Here the search runs over 16 crystals of two elements. The aim is a density of 5.6 g/cm³, within 0.3 g/cm³, and each candidate is calculated separately with MACE-MPA-0 in MACE.

The following table lists the known mean atomic mass of every candidate.

```json
[
  {"candidate": "La2In (P6_3/mmc)", "mean atomic mass (u)": 131},
  {"candidate": "HfO2 (P3_221)", "mean atomic mass (u)": 70},
  {"candidate": "NbSi2 (P6_222)", "mean atomic mass (u)": 50},
  {"candidate": "MgAu (CsCl type)", "mean atomic mass (u)": 111},
  {"candidate": "LaAu2 (Imma)", "mean atomic mass (u)": 178},
  {"candidate": "CoNi3 (Cu3Au type)", "mean atomic mass (u)": 59},
  {"candidate": "RbF (zinc blende)", "mean atomic mass (u)": 52},
  {"candidate": "SrRh2 (cubic Laves)", "mean atomic mass (u)": 98},
  {"candidate": "K2Se (antifluorite)", "mean atomic mass (u)": 52},
  {"candidate": "ZnSe (R3m)", "mean atomic mass (u)": 72},
  {"candidate": "Cu3Si (Cu3Au type)", "mean atomic mass (u)": 55},
  {"candidate": "Cr3C2 (Pnma)", "mean atomic mass (u)": 36},
  {"candidate": "Sn3C (R3m)", "mean atomic mass (u)": 92},
  {"candidate": "MnMo (Cmmm)", "mean atomic mass (u)": 75},
  {"candidate": "SiC (zinc blende)", "mean atomic mass (u)": 20},
  {"candidate": "AlCu (P3m1)", "mean atomic mass (u)": 45}
]
```

The choice is guided by what earlier results show for crystals of two elements: a higher mean atomic mass usually comes with a higher density.

For Sn3C, the first candidate, the calculation gives a density of 6.4 g/cm³. This is too high, so the next candidate should have a lower mean atomic mass: MnMo, with a mean atomic mass of 75 u. It gives 9.1 g/cm³. Against expectation, MnMo ends up further from the target. The mean atomic mass is a guide, not a law, and the search continues. To bring the value down, we move to a lower mean atomic mass and take SiC, at 20 u. The calculation gives 3.2 g/cm³. A straight line through the last two points meets the target at a mean atomic mass of about 42 u. The nearest candidate left, AlCu with 45 u, gives 5.4 g/cm³. With this, the crystal that matches the target of 5.6 g/cm³ has been found.